To find a crystal with a transverse speed of sound of 2.768 km/s, within 0.070 km/s, candidates from a set of 12 crystals that contain barium are calculated one by one. The calculations use PET-OMAD-S in UPET 0.3.1.

For every candidate, the mean atomic mass is already known. It is given in the following table.

```json
[
  {"candidate": "BaICl", "structure": "P4/nmm", "mean atomic mass (u)": 100},
  {"candidate": "BaSrNbAlO6", "structure": "F-43m", "mean atomic mass (u)": 44},
  {"candidate": "BaAl4", "structure": "Fmmm", "mean atomic mass (u)": 49},
  {"candidate": "BaSi2", "structure": "P4_332", "mean atomic mass (u)": 64},
  {"candidate": "BaMg2Si2", "structure": "I4/mmm", "mean atomic mass (u)": 48},
  {"candidate": "BaPb3F8", "structure": "Pm-3m", "mean atomic mass (u)": 76},
  {"candidate": "BaNa2", "structure": "P6_3/mmc", "mean atomic mass (u)": 61},
  {"candidate": "BaSrAlGa3", "structure": "P3m1", "mean atomic mass (u)": 77},
  {"candidate": "BaWO3", "structure": "cubic perovskite", "mean atomic mass (u)": 74},
  {"candidate": "Ba3Ge2", "structure": "P4_32_12", "mean atomic mass (u)": 111},
  {"candidate": "Ba3In2O5F2", "structure": "I4/mmm", "mean atomic mass (u)": 63},
  {"candidate": "Ba4TeSe3", "structure": "Pm-3m", "mean atomic mass (u)": 114}
]
```

Within crystals that contain barium, previous results show an opposite trend between the two properties: as the mean atomic mass increases, the transverse speed of sound mostly decreases. The next candidate is chosen with this in mind. Ba3Ge2 is calculated first, with a result of 1.695 km/s. Too low, so the next choice is BaSrAlGa3, whose mean atomic mass is lower (77 u). The result is 2.375 km/s. Drawing a straight line through the last two points gives a mean atomic mass of roughly 57 u for the target, and the nearest remaining candidate, BaNa2 (61 u), yields 0.828 km/s. With BaNa2, the result went the wrong way. This shows that the mean atomic mass is not the only factor, and the search continues from here. To bring the result up, the search picks a crystal with a lower mean atomic mass: BaSrNbAlO6 (44 u). It gives 4.120 km/s. By a linear estimate from the last two results, the target corresponds to a mean atomic mass near 51 u. The closest remaining candidate is BaAl4 (49 u), which yields 2.716 km/s. The search stops here, since this crystal is the one that was looked for.